We look for a crystal with a formation energy of -1.430 eV/atom, allowing 0.100 eV/atom. There are 12 candidates, all crystals that contain lead. The calculations use PBEsol in VASP, one candidate at a time. The candidates and their known mean atomic mass are listed here.

\begin{tabular}{lrr}
\hline
candidate & structure & mean atomic mass (u) \\
\hline
ZrSnPb2S6 & Cm & 81.7 \\
MgSn2PbTe4 & Imma & 122.4 \\
HfAu2PbO4 & P-3m1 & 105.5 \\
SrPb3 & Cu3Au type & 177.3 \\
CuWPb2O6 & I4/m & 75.8 \\
CaZrTiPbO6 & Amm2 & 48.2 \\
ZrCo2PbO6 & P4/mmm & 51.2 \\
Ta6GaPb & Pm-3 & 170.3 \\
Zr2AlRh4Pb & R-3m & 103.5 \\
MgSn2Pb2Te5 & P4mm & 131.4 \\
SiPb6O8 & F-43m & 93.3 \\
ZrHfPb2O6 & Pm & 78.0 \\
\hline
\end{tabular}

For crystals that contain lead, those with a higher mean atomic mass mostly have a higher formation energy. This guides the choice.

The first candidate is Zr2AlRh4Pb. Its formation energy comes out as -0.739 eV/atom.

The result is above the target. We pick a crystal with a lower mean atomic mass. This is CuWPb2O6, at 75.8 u. It gives -1.478 eV/atom.

This crystal fits. The search stops here.